**Matching a specified maximum zone-centre phonon frequency without LO shift among crystals of space group Cmmm**

This search determines which of 9 crystals of space group Cmmm reaches a maximum zone-centre phonon frequency without LO shift of 288 cm⁻¹ within 20 cm⁻¹. The maximum zone-centre phonon frequency without LO shift is obtained with AM05 in SIESTA, for one candidate per run. The mean nearest-neighbour distance of each candidate, known from earlier calculations, is listed below.

```
candidate   mean nearest-neighbour distance (Å)
WGeO4                                    1.9327
Mg3PbSe2S2                               2.7071
TiMo                                     2.6494
Ca3ZnF8                                  2.2622
ZrGeO4                                   1.9607
TiSi                                     2.6232
VSnS4                                    2.3870
VSi                                      2.4660
ZnCd3Se4                                 2.6591
```

The choice is guided by earlier results for crystals of space group Cmmm: in these, the maximum zone-centre phonon frequency without LO shift is mostly lower where the mean nearest-neighbour distance is larger.

Run 1, ZrGeO4: 767 cm⁻¹. The value is too high. Mg3PbSe2S2, with its larger mean nearest-neighbour distance of 2.7071 Å, is calculated next and yields 292 cm⁻¹. This is the crystal that was looked for. No further candidates are examined.